Using PET-OMAD-S in UPET 0.3.1, we calculated the transverse speed of sound of one candidate at a time, looking among 9 crystals of space group Imm2 for a value of 4.114 km/s within 0.090 km/s. The volume per atom of each candidate was already known from earlier calculations and is listed below.

```
candidate    volume per atom (Å³)
TaNbN2                       10.7
B3SbAsP                      14.2
Ga3As2P                      21.8
Mg3SeS2                      23.7
VWN2                          9.3
SrTiGa2Pt2                   19.0
TaNbSbAs                     18.9
W4Si7Ge                      13.6
ZnCd4Te3Se2                  30.5
```

Earlier data on crystals of space group Imm2 showed a larger volume per atom mostly paired with a lower transverse speed of sound. The next candidate was chosen with this in mind.

1. Starting with SrTiGa2Pt2, we found a transverse speed of sound of 1.942 km/s.
2. The last value fell short of the target, so VWN2, with its smaller volume per atom of 9.3 Å³, was calculated next, giving 4.086 km/s.

With the value inside the tolerance around the target of 4.114 km/s, this crystal was the answer, found after two runs.